**Search for a target maximum atomic spin moment among crystals that contain palladium**

Among 16 crystals that contain palladium, a crystal is sought whose maximum atomic spin moment equals 0.6 μB, within 0.1 μB. Each candidate is calculated in turn with LDA (VWN) in FLEUR. Before these calculations, all structures had been relaxed using PBEsol. The following table lists the density of states near the Fermi level of each candidate, known from earlier calculations.

| candidate | DOS within 0.2 eV of the Fermi level (states/eV per atom) |
|---|---|
| FePd (P4/mmm) | 0.6 |
| Fe2Ni3Pd3 (Pm) | 1.1 |
| MnCoPdPt (P4mm) | 1.0 |
| FeCoNiPd (Pmmm) | 0.8 |
| MnPd2Sb (Heusler) | 0.5 |
| CoNiPd (P-3m1) | 1.3 |
| CeCdPd (P-62m) | 2.8 |
| FeCo2Ni4Pd (P-4m2) | 1.1 |
| FeNiPdPt (Pmmm) | 1.0 |
| Co2Ni3PdRu2 (Pmm2) | 1.7 |
| CoNi2Pd (F-43m) | 1.5 |
| Mn2Pd5Pt (P4/mmm) | 1.1 |
| Mn2Co2Ni3Pd (Pmm2) | 1.4 |
| FePdPt2 (P4/mmm) | 1.2 |
| CoNi4Pd5 (P-6m2) | 1.7 |
| InCoAgPd3 (P3m1) | 1.3 |

Earlier results for crystals that contain palladium show that those with a higher density of states near the Fermi level mostly have a smaller maximum atomic spin moment, and this guides the choice. For the first candidate, CoNi2Pd, the maximum atomic spin moment comes out as 1.9 μB. A higher density of states near the Fermi level is needed after this high result, and Co2Ni3PdRu2, at 1.7 states/eV per atom, is calculated next, giving 1.2 μB. The value is above the target. Moving to a higher density of states near the Fermi level, the search turns to CeCdPd (2.8 states/eV per atom), which gives 0.5 μB. Since its value falls within the tolerance, this crystal is the one sought.